Search for the biaxial strain in the (001) plane that gives ZnO (rock salt) a target band gap

At which biaxial strain in the (001) plane does ZnO (rock salt) have a band gap of 0.61 eV? A deviation of up to 0.01 eV is accepted. The search uses PBE calculations run in FLEUR MaX-R8.1. Calculations can be performed at 0, +1.5, +3 and +4.5 % and at no other setting.

A first run at 0 % gives 0.74 eV. The first run used a setting at one end of the range. Its result was too high. Only settings on one side now remain. The next run uses +1.5 %. It gives 0.61 eV. This matches the target of 0.61 eV closely enough. The search ends.